At which biaxial strain in its plane does the mean nearest-neighbour distance of ZrHfTiSe6 (single layer) reach 2.629 Å, within 0.002 Å? Calculations with PBEsol in SIESTA answer this question. Calculations can only be run at -2.4, -1.2, 0, +1.2 and +2.4 %.

A first run at 0 % results in 2.611 Å.

Because stretching a crystal usually moves its atoms apart, a value that is too low calls for a move toward +1.2 %. The run there gives 2.619 Å.

A straight line through the last two runs reaches the target at about +2.7 %. The nearest available setting is +2.4 %, which gives 2.628 Å.

With this, the search is complete after three runs.